The minimum direct gap of ZnS (zinc blende) as a function of pressure

For ZnS (zinc blende), we seek the pressure at which the minimum direct gap comes to 2.20 eV within 0.02 eV, using PBEsol calculations in GPAW. Calculations are available only at 0, 2.5, 5, 7.5 and 10 GPa, so the answer must be chosen from these settings.

The first run, at 0 GPa, gives 2.09 eV.

The value from the first run, made at a limiting setting, falls below the target. The search therefore continues on the only side left, where 5 GPa gives 2.33 eV.

The last two points, joined by a straight line, meet the target at roughly 2.3 GPa. The closest available setting is 2.5 GPa, with a result of 2.21 eV.

With this result inside the tolerance, the search stops.